# Looking among crystals of space group P-3m1 for one with a given minimum direct gap

Out of 10 crystals of space group P-3m1, which one has a minimum direct gap of 2.0 eV within 0.1 eV? Candidates are calculated one at a time with TPSS in VASP to answer this.

From earlier calculations, the volume per atom of each candidate is already known:

\begin{tabular}{lr}
\hline
candidate & volume per atom (Å³) \\
\hline
La2O3 & 16.40 \\
SrCd2As2 & 26.16 \\
BaMg2Bi2 & 34.42 \\
Na2PtC2 & 18.63 \\
Hf2N2O & 11.83 \\
Hf2SN2 & 14.26 \\
Rb2PtC2 & 27.11 \\
SrMg2Bi2 & 32.36 \\
CaMg2Bi2 & 30.40 \\
Sc2InN3 & 11.94 \\
\hline
\end{tabular}

Among crystals of space group P-3m1, earlier results indicate that a larger volume per atom usually goes with a smaller minimum direct gap. That trend is used to guide the search.

The search begins with SrMg2Bi2, for which the minimum direct gap is 0.6 eV. Being too low, this calls for a candidate with a volume per atom that is smaller. Na2PtC2, at 18.63 Å³, gives 0.4 eV. This is a step away from the target for Na2PtC2, which the rule of thumb did not predict, so the volume per atom is not the whole story. The search continues with the remaining candidates. As the result lies below the target, the search continues with Sc2InN3, where the volume per atom is smaller at 11.94 Å³, and obtains 2.2 eV. As the result lies above the target, the search continues with Hf2SN2, where the volume per atom is larger at 14.26 Å³, and obtains 2.0 eV. Since this meets the target value 2.0 eV, the search is finished.